## Matching a target effective hole mass within a set of crystals that contain oxygen

We calculate the effective hole mass of 11 crystals that contain oxygen one by one with r2SCAN in the unnamed code until one reaches 1.549 mₑ within 0.080 mₑ. We use crystal structures that were relaxed beforehand with PBE. For each candidate, the band gap is already known from earlier calculations:

| candidate | band gap (eV) |
|---|---|
| BaHfAl2O6 (P4/mmm) | 2.496 |
| MgZn5O6 (P3m1) | 1.422 |
| TaFeO4 (I-4m2) | 2.025 |
| V2Tl4O7 (P-3m1) | 2.813 |
| Mg4Cd3O7 (R-3m) | 1.215 |
| Mg4Zn3O7 (R-3m) | 2.458 |
| Na4SiGeO6 (Cm) | 3.830 |
| HfO2 (P2_1/c) | 4.540 |
| ZrTi2Pb3O9 (P4mm) | 2.201 |
| Li2ZnSeO (P4/mmm) | 0.712 |
| Zr2HfSiO8 (Cmmm) | 3.019 |

The choice follows a trend from earlier results for crystals that contain oxygen: where the band gap is larger, the effective hole mass is mostly larger as well.

The first candidate is HfO2, and its effective hole mass comes out as 2.518 mₑ. The value exceeds the target, so we move to Zr2HfSiO8, whose band gap of 3.019 eV is smaller. It gives 2.289 mₑ. Since the result is too high, the next candidate has a smaller band gap. We choose ZrTi2Pb3O9 (2.201 eV) and obtain 0.631 mₑ. A linear estimate from the last two results places the target near a band gap of 2.654 eV. The nearest remaining candidate is BaHfAl2O6 (2.496 eV), which yields 2.041 mₑ. From a linear estimate through the last two results, the target lies at a band gap of about 2.393 eV. The closest remaining crystal, Mg4Zn3O7 (2.458 eV), gives 1.314 mₑ. None of the untried candidates has a band gap between 2.458 eV and 2.496 eV, the range in which the results so far and the search rule place the wanted crystal. The search therefore ends after five runs without finding it. The closest value belongs to Mg4Zn3O7, at 1.314 mₑ.